**Searching over the shear strain between [11-20] and [1-100] for a wanted minimum direct gap in Ag6BiSbSe6 (R3)**

The question is at what shear strain between [11-20] and [1-100] the minimum direct gap of Ag6BiSbSe6 (R3) equals 1.202 eV, give or take 0.003 eV. Each run is a PBE calculation in VASP. The choice is limited to 0, +1.5, +3 and +4.5 %. Settings in between can't be run.

Run one is at 0 % and yields 1.208 eV. Too high on the first run, at the edge of the range. Only one direction is left to search. With +3 %, the result is 1.200 eV.

That is within the tolerance, so the search stops here. By interpolation between the runs, the exact target of 1.202 eV would lie at about +2.25 %.